**Determination of the share of Na replaced by Li yielding a specified lattice parameter a for NaYS2 (R-3m)**

For NaYS2 (R-3m), the share of Na replaced by Li that brings the lattice parameter a to 3.89 Å within 0.01 Å was sought through calculations with PBEsol in VASP 6.6.1. Runs are restricted to the settings 0, 33.3, 66.7 and 100 %.

A first run was made at 33.3 % and gave 3.92 Å. The result exceeds the target. Since one run cannot indicate the direction, a further run was made at 0 %, which yielded 3.94 Å.

Since the last step led away from the target, the setting was changed to 100 %, on the other side, yielding 3.86 Å. A straight line through the last two runs reaches the target at about 62 %. The nearest available setting, 66.7 %, gave 3.89 Å. As this falls within the tolerance, no further settings were examined.